For LaPb3 (Cu3Au type), the Grüneisen parameter depends on the pressure. The search seeks a Grüneisen parameter of 2.31, within 0.02. The calculations use UPET 0.3.1 with PET-OMAD-S. Runs can be made at 0, 2, 4 and 8 GPa only.

The first run is made at 0 GPa. The result is 2.44. A result that is too high at an extreme setting leaves settings on one side only. The search therefore continued with 4 GPa. This run gave 2.15.

A straight line through the last two runs reaches the target at about 1.8 GPa. The nearest available setting is 2 GPa. It gives 2.30. The result lies within the tolerance. No further runs were needed.

All runs are given in the following table. They appear in the order in which they were made.

| pressure (GPa) | Grüneisen parameter at 300 K |
|---|---|
| 0 | 2.44 |
| 4 | 2.15 |
| 2 | 2.30 |